The question here is which of the 10 lead-doped crystals comes to a substitution energy of 2.67 eV, to within 0.20 eV. Calculations are done one candidate at a time, with SevenNet-0 in SevenNet.

Values of distance to the site's neighbours from earlier calculations are listed for every candidate below.

```
candidate   crystal structure                      defect  mean distance to neighbours (Å)
Ti2InFe4As               R-3m  Pb-doped, cell of 32 atoms                            2.814
AlGaIn2As4                R3m  Pb-doped, cell of 32 atoms                            2.771
TiAl                  WC type  Pb-doped, cell of 36 atoms                            2.959
SnSe                rock salt  Pb-doped, cell of 32 atoms                            3.057
K2NaInP2                 C2/c  Pb-doped, cell of 24 atoms                            2.827
Li2TaNbO6                  R3  Pb-doped, cell of 40 atoms                            2.530
Zr2Hf2C3N                R-3m  Pb-doped, cell of 32 atoms                            2.497
LiMg7                   P-6m2  Pb-doped, cell of 24 atoms                            3.203
Ga2InAs2P                P3m1  Pb-doped, cell of 24 atoms                            2.716
HfTaMoSi6                  P2  Pb-doped, cell of 36 atoms                            2.905
```

Earlier work on lead-doped crystals suggests that their distances to the site's neighbours and substitution energies mostly move in opposite directions, a larger distance to the site's neighbours going with a lower substitution energy. That guided the selection here.

A first calculation for Pb-doped K2NaInP2 returns 0.67 eV. With the result too low, the next choice is Pb-doped Li2TaNbO6, which has a smaller distance to the site's neighbours (2.530 Å). The calculation gives 3.36 eV. To bring the value down, a candidate with a larger distance to the site's neighbours is needed. Pb-doped Ga2InAs2P, whose distance to the site's neighbours is 2.716 Å, gives 0.97 eV. The search ended without a match. On the results gathered and the rule that guided the search, the wanted crystal should have a distance to the site's neighbours between 2.530 Å and 2.716 Å, but none of the untried candidates falls in that range. The closest result was that of Pb-doped Li2TaNbO6, at 3.36 eV.